r2SCAN+D3(BJ) calculations in the unnamed code locate the pressure that gives TaSe5 (Cmcm) a volume per atom of 23.60 Å³, within 0.20 Å³. The available runs cover 0, 1.5, 3 and 4.5 GPa and no settings in between.

We start at 4.5 GPa and obtain 21.39 Å³. The current result is too low, and pressure lowers the volume per atom. The search therefore tries 1.5 GPa next and obtains 23.61 Å³. The result lies within the tolerance, which ends the search after two runs.